The task is to find the biaxial strain in the (0001) plane at which Ga3AlN4 (P3m1) has a volume per atom of 11.45 Å³. A result within 0.03 Å³ counts. We use r2SCAN in the unnamed code. Our choice is limited to 0, +1, +2 and +3 %. Any other setting is outside what we can compute.

We begin with a run at 0 %. It returns 11.13 Å³.

So far the value is too low. Since stretching a crystal usually gives it more volume, the search moves to +1 %. That run gives 11.30 Å³.

Fit a straight line to the last two points. The target falls at roughly +1.9 %. So we run at +2 %, the nearest setting. We get 11.47 Å³.

That does it. The setting +2 % gives 11.47 Å³, which meets the target of 11.45 Å³, after three runs.